Pressure required for a specified lattice parameter a in Y2GaInO6 (P-6m2)

Objective: find the pressure at which the lattice parameter a of Y2GaInO6 (P-6m2) reaches 3.552 Å, within 0.005 Å. Method: PBE calculations in VASP. Calculations can be carried out for 0, 4, 8, 12 and 16 GPa only, and at no other setting.

Run 1 at 0 GPa: 3.628 Å. Value so far: too high. Known behaviour: pressure usually shortens the lattice parameters. Next setting: 4 GPa, result 3.599 Å. A straight line through the last two runs reaches the target at about 10.5 GPa. The nearest available setting is 12 GPa, which gives 3.550 Å. The result meets the target of 3.552 Å within tolerance. The search ends after three runs.

For reference, the runs described above are tabulated here in chronological order.

| pressure (GPa) | a (Å) |
|---|---|
| 0 | 3.628 |
| 4 | 3.599 |
| 12 | 3.550 |